Question: at what biaxial strain in the (001) plane is the mean nearest-neighbour distance of ScTaFe3Pt3 (P-4m2) equal to 2.6961 Å, within 0.0007 Å? Method: PBE calculations with the unnamed code. The choice is limited to -1, 0, +1 and +2 %, the only settings at which runs can be made.

At 0 %, the first result is 2.6922 Å. The current value is too low. Since stretching a crystal usually moves its atoms apart, we choose +1 %, and the result is 2.6959 Å. That is close enough to 2.6961 Å, so we stop.